## Searching among crystals of three elements for a target mean nearest-neighbour distance

Out of 8 crystals of three elements, we wanted the one whose mean nearest-neighbour distance is 1.896 Å, give or take 0.030 Å. Each candidate was calculated in turn with revTPSS, using VASP. Before starting, we already had the mean atomic mass for all candidates, given in the following table.

```
candidate         structure  mean atomic mass (u)
TiGe2O6                C2/c                  32.1
AlInO3     cubic perovskite                  38.0
GaInO3     cubic perovskite                  46.5
Hg2TeSe                P3m1                 151.9
Sc3In2N5             I4/mmm                  43.5
Na2HCl                 R-3m                  20.6
MgNi3Si               Pm-3m                  45.7
Pb3Te2Se              P-3m1                 159.3
```

For crystals of three elements, earlier results suggest a trend: the mean atomic mass and the mean nearest-neighbour distance tend to rise together, so those with a higher mean atomic mass mostly have a larger mean nearest-neighbour distance. This guides which one to pick.

For the first run I took Sc3In2N5, and the result is 2.253 Å. The value is too high. Going to a lower mean atomic mass leads to TiGe2O6 at 32.1 u, which gives 1.767 Å. From a linear estimate based on the last two results, a mean atomic mass of about 35.1 u is needed. Among the remaining crystals AlInO3, at 38.0 u, is nearest to that. It gives 1.994 Å. So the search ends here with no hit. It is worth seeing how that conclusion is reached. The results and the guiding rule together say the wanted crystal should have a mean atomic mass between 32.1 u and 38.0 u, and when I checked the candidates we had not run yet, none of them fell between those values. The closest result was AlInO3's, at 1.994 Å.